This report covers a search for the biaxial strain in the (0001) plane that gives Si5Ge4Sn3 (P3m1) a density of 4.61 g/cm³ within 0.01 g/cm³, based on PET-OMAD-S calculations in UPET. Runs can only be made at the following settings: -1.5, -1, -0.5 and 0 %.

The initial calculation is made at -1 % and returns 4.57 g/cm³.
The result so far is too low, and stretching a crystal usually lowers its density. On that basis the search continues with -1.5 %, which returns 4.61 g/cm³.
This agrees with the target within tolerance, which ends the search.